The question is at which biaxial strain in the (0001) plane the mean nearest-neighbour distance of Hf3Ti2Ga3 (P6_3/mcm) reaches 2.729 Å, within 0.002 Å. It is answered by calculations with PET-OMAD-S in UPET 0.3.1. At settings other than -1.2, 0, +1.2 and +2.4 %, no runs could be done.

The first run, at 0 %, gives 2.715 Å. It is known that stretching a crystal usually moves its atoms apart. With the current value too low, the search therefore moves to +1.2 %, where the result is 2.730 Å. Since this value satisfies the tolerance, the search terminates after two runs.